To find the biaxial strain in the (001) plane at which SrS (rock salt) attains a density of 3.621 g/cm³, within 0.010 g/cm³, we performed a series of PBEsol calculations with GPAW 26.7.0. Since runs are possible only at 0, +1.2, +2.4 and +3.6 %, the answer is restricted to these values.

At 0 %, the initial run gives 3.725 g/cm³. It is known that stretching a crystal usually lowers its density. As the current result was too high, this pointed to +2.4 % as the next setting, and the run there gave 3.578 g/cm³. The straight line defined by the last two results crosses the target at approximately +1.7 %, so the next run was made at +1.2 %, the nearest available setting. It yields 3.651 g/cm³. The target of 3.621 g/cm³ falls between the results obtained at +1.2 % and +2.4 %, which are neighbours among the available settings. Neither result is within the tolerance, however, and the search therefore found no setting. The closest is +1.2 %, which gave 3.651 g/cm³, while linear interpolation puts the crossing at about +1.7 %.